For SiSn (zinc blende), we search for the strain along [111] under uniaxial stress that yields a volume per atom of 28.34 Å³ within 0.03 Å³, running PET-OMat-S calculations in UPET 0.3.1. Only the settings -1, 0, +1 and +2 % enter the calculations, so the answer must come from among them.

The first run, at 0 %, gives 27.98 Å³. The value so far is too low. Since stretching a crystal usually gives it more volume, the search moves to +2 %, which gives 28.36 Å³. This is within the tolerance of the target value, so the search ends. Interpolating between the runs, we expect exactly 28.34 Å³ at about +1.89 %.